We searched 14 films that contain hafnium for a crystal whose density of states near the Fermi level equals 1.273 states/eV per atom to within 0.040 states/eV per atom, calculating one candidate at a time with PBEsol in GPAW 26.7.0.

Previously calculated values of the mean nearest-neighbour distance for the candidates are summarised below.

```
candidate       crystal structure                    film  mean nearest-neighbour distance (Å)
Hf2NbN3(001)                 Immm                   9.5 Å                               2.1679
HfSi(100)                    Pnma                  13.6 Å                               2.5508
HfIr3(111)                      –  9 Å, Hf at the surface                               2.7182
HfTiSi2(010)               Pmc2_1                   5.1 Å                               2.5027
HfCu(110)               CsCl type                   6.8 Å                               2.7185
Hf3Si2(100)                P4/mbm                   3.5 Å                               2.6271
HfTiC(11-20)                  R3m                   6.3 Å                               2.0803
ZrHfSiGe(100)              Pmn2_1                   3.8 Å                               2.6056
Hf2Si3Ge(100)                  C2                   8.8 Å                               2.6075
Hf4ZnAu(100)                 C2/m                  11.4 Å                               2.8559
HfTaCrN3(010)                Imm2                   4.4 Å                               2.1036
HfTiN2(110)                P4/mmm                   4.4 Å                               2.1106
Hf2TiN3(10-10)              P-3m1                   8.1 Å                               2.0772
HfGaCo(10-10)               P-62m                  17.9 Å                               2.5137
```

Earlier results for films that contain hafnium had shown a tendency for those with a larger mean nearest-neighbour distance to have a higher density of states near the Fermi level as well, and the search made use of this.

1. Starting with Hf2TiN3(10-10), we obtained 0.464 states/eV per atom.
2. The result was too low, so a crystal with a larger mean nearest-neighbour distance was chosen next: Hf3Si2(100), with a mean nearest-neighbour distance of 2.6271 Å. It gave 1.250 states/eV per atom.

This crystal was therefore the one sought, and the search ended.